The aim is to find, among 11 crystals of space group Pa-3, one with an elastic constant C44 of 38 GPa, within 5 GPa. Candidates are calculated one by one with PBEsol in the unnamed plane-wave code. The table lists the volume per atom for each candidate, taken from earlier calculations.

| candidate | volume per atom (Å³) |
|---|---|
| NiSe2 | 16.5 |
| InHO2 | 9.4 |
| TlHO2 | 10.5 |
| PtSe2 | 19.3 |
| TiO2 | 9.5 |
| PtAs2 | 17.8 |
| PdTe2 | 23.7 |
| IrO2 | 9.6 |
| MoSe2 | 19.8 |
| RuO2 | 9.3 |
| AlHO2 | 6.8 |

Within crystals of space group Pa-3, earlier results indicate that the elastic constant C44 is mostly lower where the volume per atom is larger. This guides which candidate comes next.

1. The search starts with TiO2, which gives 96 GPa.
2. The value exceeds the target, which points to a larger volume per atom. PtAs2, with 17.8 Å³, gives 74 GPa.
3. Since the result lies above the target, MoSe2 comes next, with a larger volume per atom of 19.8 Å³. Its value is 38 GPa.

This crystal is the one sought, and the search ends.